We look among 13 crystals that contain titanium for one with a heat capacity at 300 K of 16.59 J/(K·mol of atoms), within 0.30 J/(K·mol of atoms). The candidates are calculated one after the other with PET-OMAD-S, using UPET. Previous calculations provide the volume per atom of each candidate, and the table below gathers them together.

```
candidate       structure  volume per atom (Å³)
TiAl4              I4/mmm                 16.06
Zr3TiNi4Sn4         P-43m                 18.23
TiAs            NiAs type                 17.05
Hf3TiB8            P6/mmm                  9.44
TiSi2C3             I-4m2                 11.22
TiS             NiAs type                 14.25
TiNiSb       half-Heusler                 16.86
Ti3AlC              Pm-3m                 14.19
TiO2               P2_1/c                  9.53
TiCd2SnO6              R3                 12.40
TiMo            CsCl type                 15.28
ScTi                 Pmma                 19.82
Zr3TiC4             Pm-3m                 12.09
```

The choice is guided by earlier results for crystals that contain titanium, in which those with a larger volume per atom mostly have a higher heat capacity at 300 K as well.

Starting with Ti3AlC, we obtain a heat capacity at 300 K of 20.37 J/(K·mol of atoms). As the result lies above the target, the next choice is TiO2, with a smaller volume per atom of 9.53 Å³. It gives 18.27 J/(K·mol of atoms). Since the value exceeds the target, the next candidate should have a smaller volume per atom. This is Hf3TiB8, at 9.44 Å³, which yields 16.44 J/(K·mol of atoms). That matches the target, 16.59 J/(K·mol of atoms), and the search ends here.